Locating the biaxial strain in the (001) plane that gives La2YAl3O9 (P4/mmm) a chosen volume per atom

For La2YAl3O9 (P4/mmm), the question is which biaxial strain in the (001) plane gives a volume per atom of 10.468 Å³, to within 0.020 Å³. It is answered with r2SCAN calculations in the unnamed plane-wave code. Runs can be performed only at -0.75, 0, +0.75 and +1.5 %.

A first run at +1.5 % yields 10.778 Å³. 0 % is chosen next because the value is too high and stretching a crystal usually gives it more volume. It gives 10.571 Å³. By a linear estimate the target lies at about -0.75 %. The nearest setting is -0.75 %, and it returns 10.470 Å³. The search ends at -0.75 %: 10.470 Å³, within tolerance, after three runs.